Strain along [100] under uniaxial stress needed for a chosen transverse strain in Al2SbP (P-4m2)

We looked for the strain along [100] under uniaxial stress at which the transverse strain of Al2SbP (P-4m2) comes to 0.263 %, allowing a tolerance of 0.060 %. Each run used rev-vdW-DF2 in CP2K 2026.2. Bear in mind that we can only look at -2.4, -1.2, +1.2 and +2.4 %, since those are the settings for which runs can be done here.

A first calculation at -2.4 % yields 0.568 %. The value so far is too high. Since a crystal that is stretched in one direction usually shrinks across it, the next setting to try is +1.2 %, which gives -0.284 %. A straight line through the last two runs reaches the target at about -1.1 %. The nearest available setting is -1.2 %, which gives 0.289 %. The run at -1.2 % gives 0.289 %, which lies within tolerance of the target, so the search stops after three runs.